**Finding the shear strain between [001] and [110] that gives BaTiO3 (cubic perovskite) a target minimum direct gap**

At which shear strain between [001] and [110] does the minimum direct gap of BaTiO3 (cubic perovskite) reach 3.68 eV, within 0.01 eV? We answer this with PBEsol0 calculations in PySCF 2.15.1. Keep in mind that the structures were not relaxed with the same method: the relaxation was done with PBEsol. Our choice is restricted to 0, +1.5, +3 and +4.5 %, because these are the only settings at which a run can be done.

At 0 %, the starting point, the result is 3.95 eV. The first run used a setting at one end of the range, and its value came out too high. That leaves only settings on one side, so the next run uses +1.5 %, which gives 3.86 eV. The linear estimate from the two latest results is about +4.5 %. The closest setting to that is +4.5 %, which gives 3.69 eV. Since this lies within the tolerance, we stop here.